At what share of Ge replaced by Zr does the formation energy of Si3Ge3N8 (R-3m) reach −0.69 eV/atom, within 0.03 eV/atom? Calculations with MACE-MPA-0 in MACE answer this. The settings that can be computed are 0, 33.3, 66.7 and 100 %.

Starting at 33.3 % gives a value of −0.49 eV/atom.
The value is above the target. A second run at 0 % is needed to find the direction. It gives −0.44 eV/atom.
The value moved away from the target. The search turns to 100 %, on the other side. The result is −0.97 eV/atom.
The target is bracketed by 33.3 % and 100 %. A run at 66.7 %, inside that range, gives −0.69 eV/atom.
This lies close enough to the target of −0.69 eV/atom. The search stops after four runs.